### Pressure and the volume per atom of PbBi2Te4 (I-4m2)

Calculations with r2SCAN in the unnamed code show at which pressure the volume per atom of PbBi2Te4 (I-4m2) comes to 34.20 Å³, within 0.20 Å³. We can compute results at 0, 1.5, 3 and 6 GPa, and at no other setting.

The first run, at 0 GPa, gives 36.51 Å³. A value that is too high calls for a change of setting. Since pressure lowers the volume per atom, the change went toward 1.5 GPa. This gave 35.21 Å³. A straight line through the last two runs reaches the target at about 2.7 GPa. The nearest available setting is 3 GPa. It gives 34.12 Å³. This matches the target within the tolerance, so the search ends after three runs.